### ZrSiO4 (I4_1/amd): reaching a target volume per atom by varying the strain along [001] under uniaxial stress

The aim is a volume per atom of 10.864 Å³ for ZrSiO4 (I4_1/amd), within 0.006 Å³, by changing the strain along [001] under uniaxial stress. Each setting was calculated with rSCAN, using VASP 6.6.1. Since the calculations can only be done at -2.25, -1.5, -0.75 and 0 %, the question really comes down to which of these settings gets closest.

A first run at 0 % gives 10.906 Å³.

The current result is too high, and stretching a crystal usually gives it more volume. Putting those two together, the next setting to try was -0.75 %. It gave 10.876 Å³.

Still not there, although the change went the right way. The next setting is -1.5 %, further on, and it gives 10.845 Å³.

Between -1.5 % and -0.75 % there is no setting left to try, and neither result is within the tolerance of the target. The target, 10.864 Å³, lies between them. The nearest result is that of -0.75 %, 10.876 Å³, and a linear interpolation puts the crossing at about -1.04 %.